Biaxial strain in the (0001) plane as a control parameter for the mean nearest-neighbour distance of SiO2 (P6_222)

Calculations at the PBE level with Quantum ESPRESSO 7.5 were used to find the biaxial strain in the (0001) plane for which the mean nearest-neighbour distance of SiO2 (P6_222) equals 1.619 Å to within 0.001 Å. No runs are possible at settings other than -2, -1, 0, +1 and +2 %.

A value of 1.616 Å resulted from the initial run at -2 %. The value obtained so far was too low. Since stretching a crystal usually moves its atoms apart, the search moved to -1 %, which gave 1.618 Å. Agreement within the tolerance was thereby reached after two runs, and the search was ended.